Question: at which biaxial strain in the (0001) plane does the volume per atom of Mg2ZnCdO4 (P3m1) reach 12.998 Å³, within 0.020 Å³? Answered by calculations with PBEsol in the unnamed code. Given: calculations can be carried out at -1.2, 0, +1.2 and +2.4 % and at no intermediate or further setting.

First result, at 0 %, is 12.860 Å³. The value so far is too low. Since stretching a crystal usually gives it more volume, the next setting is +1.2 %, on the side this indicates. It gives 12.988 Å³. This is within the tolerance, and the search ends.